Out of 16 films that contain magnesium, the goal is one with a surface energy of 0.60 J/m², within 0.06 J/m². Candidates are calculated one after another with PBEsol in the unnamed code.

From earlier calculations we already know the mean nearest-neighbour distance of each candidate:

```
candidate          crystal structure    film  mean nearest-neighbour distance (Å)
Sr2MgB2O6(100)                  C2/m  11.8 Å                                 1.66
Mg5Zn2O7(001)                   C2/m  13.2 Å                                 2.05
Mg2BrCl3(11-20)                P-6m2   4.3 Å                                 2.43
MgGeO3(10-11)                    R-3   4.1 Å                                 1.90
Mg2CdSeS2(100)                Cmc2_1   6.2 Å                                 2.42
MgGeN2(100)                   Pna2_1  11.0 Å                                 1.87
MgCd5SeS5(10-10)                P31m  18.6 Å                                 2.48
Mg3Zn2CdO6(10-10)               P31m   5.0 Å                                 1.92
MgHg2(001)                      C2/m   6.8 Å                                 3.02
Mg4ZnO5(100)                    C2/m   8.6 Å                                 1.96
MgZnTe2(110)                   I-42d  11.1 Å                                 2.64
Mg3P2(11-20)                   P-3m1   8.3 Å                                 2.54
Mg3Sn(0001)                 P6_3/mmc   5.2 Å                                 3.12
Mg2C(111)               antifluorite  12.5 Å                                 2.35
MgHgTe2(11-20)                   R3m   9.2 Å                                 2.75
Ba2MgAs2(100)                 Cmc2_1   9.1 Å                                 2.83
```

What helps in picking candidates is that, for films that contain magnesium, earlier results mostly pair a larger mean nearest-neighbour distance with a lower surface energy.

1. First up is MgCd5SeS5(10-10), with a surface energy of 0.40 J/m².
2. We are below the target, so I chose Mg2C(111), which has a smaller mean nearest-neighbour distance (2.35 Å). The calculation gives 0.96 J/m².
3. A linear estimate from the last two results suggests a mean nearest-neighbour distance of about 2.43 Å. Among those left, Mg2BrCl3(11-20) is closest with 2.43 Å. Its result is 0.07 J/m².
4. Too low. A smaller mean nearest-neighbour distance should help, so Mg2CdSeS2(100) is next, with a mean nearest-neighbour distance of 2.42 Å, and it gives 0.58 J/m².

So this crystal is the one, found after four runs.